**Screening sheets that contain sulfur for a set value of ionisation energy**

Which of 10 sheets that contain sulfur has an ionisation energy of 5.571 eV, within 0.070 eV? The ionisation energy is calculated with LDA in PySCF 2.15.1, one candidate at a time. Relaxation of the structures was done separately, with r2SCAN+D3(BJ), before the present calculations.

Values of the band gap from earlier calculations are given below for all candidates.

| candidate | form | band gap (eV) |
|---|---|---|
| WS3 | single layer | 1.223 |
| WMoTe2S2 | 3 layers | 1.018 |
| WMoSe3S | 2 layers | 1.146 |
| Sb2S3 | 2 layers | 1.153 |
| As2S3 | 2 layers | 1.967 |
| ZrS2 | single layer | 1.108 |
| WSeS | 4 layers | 0.944 |
| WS2 | 4 layers | 1.152 |
| W2SeS3 | single layer | 1.822 |
| SnS2 | single layer | 1.483 |

For sheets that contain sulfur, earlier results indicate that the ionisation energy is mostly higher where the band gap is larger. This serves as a guide.

The first candidate is As2S3. Its ionisation energy comes out as 5.763 eV. To bring the value down, a candidate with a smaller band gap is taken: W2SeS3, at 1.822 eV. The result is 5.515 eV. The search is complete. This crystal is the one that was looked for.